Among 10 crystals that contain germanium, we seek one with a minimum direct gap of 0.459 eV (within 0.009 eV). Candidates are calculated singly, with rVV10 in Quantum ESPRESSO 7.5, until one meets this. The calculations use structures that had previously been relaxed with rev-vdW-DF2. For each candidate we already know the mean atomic mass, as listed below.

| candidate | structure | mean atomic mass (u) |
|---|---|---|
| ScGe2SbTe5 | P3m1 | 105.6 |
| Ge3SnSe4 | Pm | 81.6 |
| GeBi2Sb2Te7 | P3m1 | 135.6 |
| GeSb2Te3Se | R3m | 111.1 |
| Ge2BiSbS5 | P3m1 | 70.7 |
| Ge8Te3Se4S | Pm | 82.0 |
| Y2GeSb2Te7 | P3m1 | 115.6 |
| Ge2BiSbTe5 | P3m1 | 123.8 |
| GeSe | R3m | 75.8 |
| Ge2BiAsTe5 | P3m1 | 118.6 |

For crystals that contain germanium, previous results indicate that the minimum direct gap is mostly smaller where the mean atomic mass is higher. The search makes use of this when choosing the next crystal.

The first candidate is ScGe2SbTe5, whose minimum direct gap comes out as 0.365 eV. Since the value falls short of the target, the next candidate should have a lower mean atomic mass. This is Ge8Te3Se4S, at 82.0 u, which yields 0.463 eV. That matches the target, 0.459 eV, and the search ends here.